# Which of the films that contain magnesium meets a target surface energy

Target: a surface energy of 1.24 J/m², within 0.09 J/m². Candidates: 9 films that contain magnesium. Method: r2SCAN in VASP 6.6.1, one calculation per candidate.

From previous calculations, the mean nearest-neighbour distance of every candidate is known. The table lists them.

| candidate | crystal structure | film | mean nearest-neighbour distance (Å) |
|---|---|---|---|
| MgCuSb(110) | half-Heusler | 6.5 Å | 2.6027 |
| MgS(10-10) | wurtzite | 10.5 Å | 2.3841 |
| MgF2(001) | Pa-3 | 9.9 Å | 1.9528 |
| MgCdSeS(11-20) | P3m1 | 4.2 Å | 2.4296 |
| Mg4Ni3(001) | C2/m | 16.0 Å | 2.4649 |
| Mg4ZnO5(100) | C2/m | 4.3 Å | 1.8556 |
| MgZnCdO3(100) | P2_1/m | 11.0 Å | 2.0867 |
| MgZn2CdO4(010) | Amm2 | 12.0 Å | 1.9472 |
| MgTe(110) | zinc blende | 11.5 Å | 2.7511 |

The choice is guided by a trend seen earlier for films that contain magnesium: those with a larger mean nearest-neighbour distance tend to have a lower surface energy. For the first candidate, MgCuSb(110), the calculated surface energy is 0.87 J/m². Since the value falls short, we turn to Mg4Ni3(001), with a smaller mean nearest-neighbour distance of 2.4649 Å. The result is 1.20 J/m². That matches 1.24 J/m² closely enough, so this crystal is the one.